You vary the pressure for AlH3 (R-3c) until its lattice parameter c comes to 11.728 Å within 0.010 Å. The calculations run in Quantum ESPRESSO 7.5 with PBEsol. For this task, you pick your runs from 0, 1.5, 3, 4.5 and 6 GPa and from nothing else.

A first calculation at 1.5 GPa gives 11.698 Å.

So far the result is too low. We know that pressure usually shortens the lattice parameters. This tells us which side to search, and the next run uses 0 GPa, which gives 11.772 Å. The target of 11.728 Å lies between the results for 0 GPa and 1.5 GPa, which are neighbours among the available settings. Neither result falls within the tolerance, so the search ends without a match. The closest is 1.5 GPa with 11.698 Å, and linear interpolation puts the target at about 0.9 GPa.